At what biaxial strain in the (001) plane does the volume per atom of Fe5Ni3 (C222) reach 11.363 Å³, within 0.020 Å³? Calculations with SevenNet-0 in SevenNet 0.13.0 were used to find out. Bear in mind that we can only look at -1, 0, +1 and +2 %, since those are the settings for which runs can be done here.

At +1 %, the starting point, the result is 11.508 Å³. The value so far is too high. Since stretching a crystal usually gives it more volume, the next setting to try is −1 %, which gives 11.222 Å³. A straight line through the last two runs reaches the target at about 0.0 %. The nearest available setting is 0 %, which gives 11.366 Å³. The search is finished: the result lies within the tolerance, reached in three runs.

All runs mentioned so far are collected in the following table, in the order they were carried out.

| strain (%) | volume per atom (Å³) |
|---|---|
| 1 | 11.508 |
| −1 | 11.222 |
| 0 | 11.366 |